### Screening crystals of space group R3 for a specified volume per atom

This entry documents a search among 14 crystals of space group R3 for a volume per atom of 25.92 Å³ (tolerance 0.30 Å³), evaluating candidates individually with Stillinger-Weber in LAMMPS.

The mean atomic mass, known for all candidates, is given in the table below.

| candidate | mean atomic mass (u) |
|---|---|
| ZnCd5Te6 | 116.09 |
| Hg6Se5S | 135.87 |
| Hg3SeS2 | 124.14 |
| ZnCd5Se6 | 91.77 |
| Cd6TeSe5 | 99.74 |
| Zn5CdSe4S2 | 68.28 |
| ZnCd5S6 | 68.32 |
| ZnCd5Se4S2 | 83.95 |
| Zn6TeSe5 | 76.23 |
| Zn2CdS3 | 56.56 |
| Cd6Se5S | 91.78 |
| Cd6TeSeS4 | 84.11 |
| Zn6TeSeS4 | 60.59 |
| Zn3TeS2 | 64.64 |

The search draws on a tendency seen in earlier results for crystals of space group R3, where those with a higher mean atomic mass mostly also have a larger volume per atom.

The first candidate is Cd6Se5S, with a volume per atom of 27.19 Å³. To bring the result down, a crystal with a lower mean atomic mass is chosen, namely ZnCd5Se4S2 at 83.95 u, and it yields 25.83 Å³. With this result the target of 25.92 Å³ is met within the tolerance, and this crystal is therefore the answer.